Here the question is which of 14 crystals of four elements reaches a formation energy of -1.490 eV/atom, within 0.100 eV/atom. The candidates are calculated with SevenNet-0 in SevenNet 0.13.0, one at a time.

The table below lists the volume per atom of each candidate, taken from earlier calculations.

```
candidate	structure	volume per atom (Å³)
HfSnPb2O6	Pmm2	14.407
MgZnCd3Te5	R3m	34.585
Sr2HfSnO6	P4/mmm	14.052
CaLi2SiO4	I-42m	10.645
Ge2Sb2Se2S3	Cm	26.610
Ga2In4As5P	C2	26.967
CdRh2Ge2Pb	Cm	18.739
ZnCdSi2O6	C2/c	11.829
AlGaSbP	R3m	25.303
ScTaSn2O6	Fm-3m	13.682
CaPt3PbO8	R3m	14.210
Pb3BPO3	P6_3/mmc	18.599
Ga2Cu2Se3S	I4/mmm	18.228
NbCo3Rh3W	P-4m2	13.479
```

Among crystals of four elements, earlier results show a general pattern: where the volume per atom is larger, the formation energy is mostly higher as well. This helps guide the search.

1. The search starts with Ge2Sb2Se2S3, which gives -0.213 eV/atom.
2. This is above the target. A smaller volume per atom should help. Ga2Cu2Se3S has a volume per atom of 18.228 Å³, and its result is -0.214 eV/atom.
3. Too high. CaLi2SiO4, with a smaller volume per atom of 10.645 Å³, comes next. It yields -2.714 eV/atom.
4. Joining the last two results with a straight line points to a volume per atom near 14.358 Å³. The closest remaining candidate is HfSnPb2O6, at 14.407 Å³, which yields -2.018 eV/atom.

After four runs, it is worth taking stock. The rule behind the search, together with the values computed so far, places the wanted volume per atom between 14.407 Å³ and 18.228 Å³. None of the candidates left to try has a value in that interval, so the search stops at this point. Of the crystals computed, HfSnPb2O6 came closest, at -2.018 eV/atom.